Goal: find, among 12 crystals of two elements, a crystal whose Debye temperature is 383.41 K give or take 20.00 K. Method: r2SCAN, code: unnamed code, one crystal per run. Each candidate's mean atomic mass is known in advance and given below.

| candidate | structure | mean atomic mass (u) |
|---|---|---|
| V3Si | Pm-3n | 45.2 |
| Si3Ge | Fmm2 | 39.2 |
| SiGe7 | Pmn2_1 | 67.1 |
| SiPb | NiAs type | 117.6 |
| GaCo | CsCl type | 64.3 |
| SiC | zinc blende | 20.0 |
| Si7Ge | P-43m | 33.7 |
| SiSn | NiAs type | 73.4 |
| LaBi | rock salt | 173.9 |
| TaNb | CsCl type | 136.9 |
| ZnSe | R3m | 72.2 |
| AlRu | NiAs type | 64.0 |

Earlier results tell us that for crystals of two elements, the Debye temperature is mostly lower when the mean atomic mass is higher. That guides the choice here.

We begin with Si7Ge and obtain 597.24 K.

To bring the value down we choose a higher mean atomic mass: SiGe7 has 67.1 u and gives 396.61 K.

That is within the tolerance, so this is the crystal we were looking for.